The task was to find, by calculation with GFN1-xTB in tblite, the pressure at which Si2GeN4 (Pm) has a mean nearest-neighbour distance of 1.7682 Å within 0.0020 Å. Keep in mind that we can run it at 0, 5, 10 and 15 GPa, and at no other setting.

The first run, at 0 GPa, gave 1.7837 Å. The value so far is too high. Since pressure usually brings the atoms closer together, the next setting belongs on the side that corrects this, so I tried 10 GPa, which gives 1.7630 Å.

The target is between what 0 GPa and 10 GPa gave, so I chose 5 GPa in between. That gave 1.7720 Å. 5 GPa and 10 GPa are neighbouring settings, and the target of 1.7682 Å lies between their results, but neither comes within the tolerance. The closer of the two is 5 GPa, at 1.7720 Å. A straight line between the two results would reach 1.7682 Å at about 7.1 GPa.

I have collected all of these runs in the table below, kept in the order in which they were made.

| pressure (GPa) | mean nearest-neighbour distance (Å) |
|---|---|
| 0 | 1.7837 |
| 10 | 1.7630 |
| 5 | 1.7720 |